**Screening crystals that contain tin for formation energy**

Calculations with SevenNet-l3i5 in SevenNet determine the formation energy of 11 crystals that contain tin, one at a time, until one comes to -1.439 eV/atom, within 0.090 eV/atom. For each candidate, the volume per atom is known from earlier calculations:

| candidate | volume per atom (Å³) |
|---|---|
| Mg4GeSn (P4/mmm) | 24.22 |
| ZrGe2SnO6 (Amm2) | 14.36 |
| In2SnO5 (Pnma) | 14.92 |
| ZrHfSn2O6 (P4/mmm) | 14.51 |
| Hf3SnO8 (Pmm2) | 11.51 |
| CaSn2PbO6 (Pmm2) | 14.03 |
| TiSn3O8 (P3m1) | 28.48 |
| V12AlSn3 (Fm-3) | 14.98 |
| Ni3AgSn2Sb (Cm) | 17.71 |
| Si5GeSn2 (Pm) | 24.22 |
| In2CdSnO6 (P-6m2) | 14.26 |

For crystals that contain tin, earlier results link the volume per atom to the formation energy: where the volume per atom is larger, the formation energy is mostly higher. The choice of candidates follows this.

The search starts with ZrHfSn2O6, which gives -2.349 eV/atom. Too low, so the search moves to a larger volume per atom. Ni3AgSn2Sb, with 17.71 Å³, gives -0.133 eV/atom. The last two results, joined by a straight line, point to a volume per atom of about 15.82 Å³. V12AlSn3, at 14.98 Å³, is the closest left and gives -0.093 eV/atom. Against expectation, V12AlSn3 gives a value further from the target. The volume per atom is not the whole story, and further candidates follow. Since the value is above the target, In2SnO5 is chosen for its smaller volume per atom of 14.92 Å³. Its result is -1.453 eV/atom. This is the crystal that was looked for, and the search ends.